The target is an ionisation energy of 5.65 eV, with a tolerance of 0.20 eV, among 8 films with (110) faces. Each candidate is calculated separately with RPBE in SIESTA.

The table lists the band gap for each candidate, as obtained in earlier calculations.

```
candidate      crystal structure    film  band gap (eV)
SiGeO4(110)               I4_1md   4.3 Å           2.76
LuN(110)               rock salt  10.1 Å           0.49
KNaAu2(110)               P4/mmm   5.3 Å           0.22
BSb(110)             zinc blende   9.2 Å           0.35
ZrSiO4(110)             I4_1/amd   7.0 Å           3.95
TiO2(110)                 rutile   9.9 Å           1.30
Sn4PbTe5(110)             I4/mmm   6.4 Å           0.83
AlN(110)             zinc blende   6.2 Å           2.56
```

The choice follows a trend seen in earlier results for films with (110) faces: those with a larger band gap mostly have a higher ionisation energy as well.

First up is BSb(110). Its ionisation energy comes out at 4.60 eV.

Since the value falls short, a candidate with a larger band gap comes next. That is Sn4PbTe5(110) (0.83 eV), which gives 4.13 eV.

The value for Sn4PbTe5(110) went away from the target despite its band gap, so that property alone does not settle it. The search goes on from here. To bring the value up, the next candidate has a larger band gap: AlN(110) (2.56 eV). The result is 5.69 eV.

That result is within the tolerance of the target, so this is the crystal the search was after.